Finding the strain along [001] under uniaxial stress at which BaSrZr2O6 (P4/mmm) attains a chosen volume per atom

The aim here is to find at which strain along [001] under uniaxial stress the volume per atom of BaSrZr2O6 (P4/mmm) comes to 14.535 Å³, within 0.010 Å³. I answer this with PBEsol calculations in GPAW 26.7.0. Calculations can be carried out only at the following settings: 0, +0.8, +1.6 and +2.4 %.

My first run used 0 % and gave a value of 14.315 Å³. Given that stretching a crystal usually gives it more volume, and that the value so far was too low, the appropriate next setting was +0.8 %. At this setting I found 14.386 Å³. A straight line through the last two runs reaches the target at about +2.48 %. The nearest available setting is +2.4 %, which gave 14.529 Å³. With this value inside the tolerance, I stopped the search after three runs in total.